**Target work function of FeNi (Pmma): determination of the thickness of a film with (001) faces**

At which thickness of a film with (001) faces does the work function of FeNi (Pmma) reach 4.624 eV, within 0.002 eV? Calculations with PBEsol in GPAW answer this. The accessible settings are limited to 4.3, 8.6, 12.9 and 17.2 Å.

A first run at 17.2 Å yields 4.618 eV.

With the first run at an extreme setting giving too low a value, the search can continue on one side only. It continues with 8.6 Å, which gives 4.630 eV.

The target lies between the results at 8.6 Å and 17.2 Å, so the next run is at 12.9 Å, between them. It gives 4.625 eV.

This meets the target within the tolerance, and no further runs are needed.

The runs are given below in the sequence in which they were performed.

| thickness (Å) | work function (eV) |
|---|---|
| 17.2 | 4.618 |
| 8.6 | 4.630 |
| 12.9 | 4.625 |